The question is simple: for which biaxial strain in the (001) plane does the mean nearest-neighbour distance of RbMnF3 (cubic perovskite) come to 2.222 Å, within a margin of 0.003 Å? Calculations with PBEsol in GPAW 26.7.0 supply the answer. Only certain settings are open to the calculations here, namely -4.5, -3, -1.5 and 0 %.

The first run, at 0 %, gives 2.287 Å. At this point the value is too high. It is well established that stretching a crystal usually moves its atoms apart, so −1.5 % is the sensible next step. It gives 2.264 Å. If the last two results are joined by a straight line, the target lies at about −4.2 %. The nearest setting available, −4.5 %, gives 2.220 Å. This falls within the tolerance of the target, and the search ends after three runs.